**Selecting from crystals that contain oxygen by effective electron mass**

Question: which of 11 crystals that contain oxygen has an effective electron mass of 0.370 mₑ, within 0.010 mₑ? The effective electron mass is calculated for one candidate at a time with PBE in ABINIT. Earlier calculations give the following band gap for the candidates.

```
candidate           band gap (eV)
LuYO3 (R3c)                   4.3
GaInCdO4 (R3m)                0.6
ZnBeO2 (I-42d)                2.7
MgZnSiGeO6 (R3)               3.5
LuScAl2O6 (P-3m1)             3.9
HfO2 (I4_1/amd)               4.5
ScPb2SbO6 (Fm-3m)             2.7
Mg2TiSiO6 (R3)                3.4
Mg4SiSnO8 (F-43m)             3.0
HfGe2SnO8 (C222)              1.9
SrMgTaAlO6 (F-43m)            2.0
```

Earlier results for crystals that contain oxygen show that a larger band gap mostly goes with a larger effective electron mass. This guides the choice of the next candidate.

1. First run on GaInCdO4: 0.134 mₑ.
2. A larger band gap should raise the result. Candidate HfGe2SnO8 (1.9 eV) gives 0.336 mₑ.
3. A linear estimate through the last two points gives a band gap of about 2.1 eV. Candidate SrMgTaAlO6 (2.0 eV) is nearest and gives 0.375 mₑ.

This crystal meets the target within tolerance, found after three runs. End of search.